This search looks for the biaxial strain in the (0001) plane at which the band gap of ZnSiN2 (R-3m) equals 3.56 eV, with a tolerance of 0.02 eV. The calculations are done with mBJ in VASP 6.6.1. Relaxation of the structures was done separately, with PBEsol, before the present calculations. No setting other than -1.6, -0.8, 0, +0.8 and +1.6 % is available for a run.

Run one is made at −1.6 % and gives 3.90 eV. A value too high at the extreme setting leaves settings on one side only. Of these, −0.8 % comes next. Its result is 3.78 eV.

By a linear estimate from the two most recent runs, the target lies at about +0.67 %. At +0.8 %, the nearest available setting, the result is 3.55 eV. With the target at 3.56 eV, the result falls within the tolerance. The search therefore stops.